This section searches 10 crystals of space group Amm2 for one with a net spin moment per atom of 0.6 μB. A deviation of 0.1 μB is allowed. Each candidate is calculated separately with PBE in VASP 6.6.1. Earlier calculations provide the density of states near the Fermi level of all candidates. These values are listed below.

```
candidate,DOS within 0.2 eV of the Fermi level (states/eV per atom)
MnFeNi5Pd,0.7
Zr2VPd3Si3,0.5
Ga2FeAg,0.6
Mg2ZnCuO4,0.5
Mn3Co3Sn2,1.1
FeCoB2,0.6
GdScSi2,0.6
KScRu2O6,0.6
Mn3Ni3Ge2,0.9
Co7Ru,1.1
```

Earlier results for crystals of space group Amm2 show a trend. Those with a higher density of states near the Fermi level mostly have a larger net spin moment per atom. We use this to guide the choice.

The search begins with Mn3Ni3Ge2. Its net spin moment per atom is 0.8 μB.

This is too high. The next choice is MnFeNi5Pd, which has a lower density of states near the Fermi level of 0.7 states/eV per atom. Its result is 1.2 μB.

For MnFeNi5Pd, the value went further from the target. This does not fit the rule of thumb. The density of states near the Fermi level alone does not decide the result. I continued the search. Since the value is too high, the search moves to a lower density of states near the Fermi level. The next candidate is Zr2VPd3Si3, with 0.5 states/eV per atom. It gives 0.1 μB.

The value lies below the target. A crystal with a higher density of states near the Fermi level is therefore next. This is Ga2FeAg, at 0.6 states/eV per atom. The result is 0.6 μB.

The target of 0.6 μB is met within the tolerance. The search over crystals took four runs.